In this exercise, the effective hole mass of 15 crystals of space group R3m is calculated one at a time with PBEsol in VASP until one comes within 0.060 mₑ of 1.637 mₑ. Earlier calculations give the band gap of each candidate, listed in the table below.

\begin{tabular}{lr}
\hline
candidate & band gap (eV) \\
\hline
Mg3CdSeS3 & 2.3 \\
HfSnPb2O6 & 3.0 \\
B5As4P & 1.0 \\
BaAsH & 0.5 \\
Zn3HgSeS3 & 1.0 \\
Al3InSb3As & 0.5 \\
GePb3Te4 & 0.8 \\
CsS3I & 1.4 \\
Zn4PbSe5 & 0.6 \\
Ga4InAs3P2 & 0.5 \\
CaZr2PbO6 & 3.6 \\
LiInH2F2 & 2.0 \\
Mg5TeSeS3 & 1.1 \\
LiAuI2 & 0.5 \\
Al3InP4 & 1.1 \\
\hline
\end{tabular}

Earlier results for crystals of space group R3m show that those with a larger band gap mostly have a larger effective hole mass, and this guides the choice.

1. We start with Al3InSb3As. Its effective hole mass comes out as 0.151 mₑ.
2. With the value below the target, HfSnPb2O6 is chosen for its larger band gap of 3.0 eV. It yields 0.877 mₑ.
3. Since the result is too low, we pick a crystal with a larger band gap, namely CaZr2PbO6 (3.6 eV), and get 1.605 mₑ.

The search among the candidates therefore ends with this crystal, whose result lies within the tolerance.